**Tuning the volume per atom of TiVO4 (Pc) through the biaxial strain in the (010) plane**

To see where the volume per atom of TiVO4 (Pc) comes to 9.92 Å³ within 0.03 Å³, I varied the biaxial strain in the (010) plane and calculated each case with PBEsol in VASP. The settings available to me are -3, -1.5, 0, +1.5 and +3 %, and nothing in between.

The first calculation was at 0 %. It came out at 10.06 Å³. The last result was too high, and since stretching a crystal usually gives it more volume, −3 % was the sensible next setting. That run gave 9.78 Å³. A straight line through the last two runs reaches the target at about −1.5 %. The nearest setting I could use was −1.5 %, and it gave 9.93 Å³. Close enough to the target, so I stopped here.